The search looks among 9 films that contain calcium for one with a minimum direct gap of 2.61 eV, within 0.10 eV. Each candidate is calculated in turn with r2SCAN+D3(BJ)-ATM in the unnamed plane-wave code.

The table lists the candidates with their mean nearest-neighbour distance. The values come from earlier calculations.

```
candidate	crystal structure	film	mean nearest-neighbour distance (Å)
SrCaZn4P4(010)	C2/m	8.0 Å	2.4796
Sr3Ca3Ti6S4O14(100)	–	8 Å, S at the surface	2.0681
Sr3Ca3Ti6Se4O14(100)	–	8 Å, Se at the surface	2.0863
CaSO4(100)	Cmcm	10.5 Å	1.6210
Ca2Ge3O8(110)	C2/m	10.3 Å	1.8760
SrCa4O5(010)	C2/m	3.4 Å	2.1626
Ca2NCl(11-20)	R-3m	10.9 Å	2.4408
SrCaTi2O6(100)	–	8 Å, O at the surface	1.9890
KCaCO3F(11-20)	P-6m2	7.7 Å	1.7623
```

Earlier results for films that contain calcium show that those with a larger mean nearest-neighbour distance mostly have a smaller minimum direct gap. This trend guided the choice of candidates. The search starts with Ca2NCl(11-20). The result is 1.68 eV. The result is too low. The next crystal, SrCa4O5(010), has a smaller mean nearest-neighbour distance of 2.1626 Å. It yields 2.68 eV. This crystal is therefore the one sought.